Search over biaxial strain in the (001) plane for a chosen band gap of ScAl2GaN4 (P-42m)

This search looks for the biaxial strain in the (001) plane that brings the band gap of ScAl2GaN4 (P-42m) to 4.774 eV, to within 0.007 eV, using B3LYP calculations in PySCF. The crystal structures were relaxed beforehand with a different method, PBEsol. Runs are available only at the following settings: -1.6, -0.8, 0, +0.8 and +1.6 %.

The search starts at -1.6 %, where the result is 4.869 eV. With the first run at an end of the range and its value too high, only one direction is left to explore. The workflow continues with -0.8 %: 4.834 eV. A straight line through the last two runs reaches the target at about +0.57 %. The nearest available setting is +0.8 %, which gives 4.778 eV. That lies within the tolerance, which ends the search.